Among 9 crystals of space group P2_1/c, which reaches a mean nearest-neighbour distance of 1.919 Å to within 0.030 Å? SevenNet calculations with SevenNet-0+D3(BJ), one candidate at a time, will tell. The mean atomic mass of each candidate, known beforehand, is listed below.

| candidate | mean atomic mass (u) |
|---|---|
| TiSnPb2O6 | 67.7 |
| BiBr3 | 112.2 |
| CaLa2ZrO6 | 50.5 |
| MgNb2O6 | 34.0 |
| ZrHfO4 | 55.6 |
| ZrTiPb2O6 | 64.9 |
| YTaO4 | 55.6 |
| LaAgTeS | 101.6 |
| Sc2ZnSiO6 | 27.9 |

Guide for the choice: in earlier results for crystals of space group P2_1/c, the mean nearest-neighbour distance was mostly larger where the mean atomic mass was higher. Starting with CaLa2ZrO6, the mean nearest-neighbour distance comes out at 2.167 Å. Too high, so next comes a crystal with a lower mean atomic mass: Sc2ZnSiO6, at 27.9 u. It gives 1.875 Å. A straight line through the last two results gives a target mean atomic mass of about 31.3 u. MgNb2O6, at 34.0 u, is the closest one left and yields 1.930 Å. This is the crystal that was looked for. Total: three runs.